## Nb (bcc): share of Nb replaced by Au required for a given density

Task: find the share of Nb replaced by Au at which the density of Nb (bcc) reaches 15.1 g/cm³, within 0.5 g/cm³. Calculations use PBEsol in Quantum ESPRESSO. Only 0, 12.5, 62.5, 87.5 and 100 % are available as settings for the runs.

A first run at 87.5 % gives a value of 17.9 g/cm³.
This is too high, and the direction is not yet known. A second run at 100 % gives 19.3 g/cm³.
The last two runs, joined by a straight line, point to roughly 63 %. Run at 62.5 %: 15.1 g/cm³.
The search ends here, since the result is close enough to the target. Total: three runs.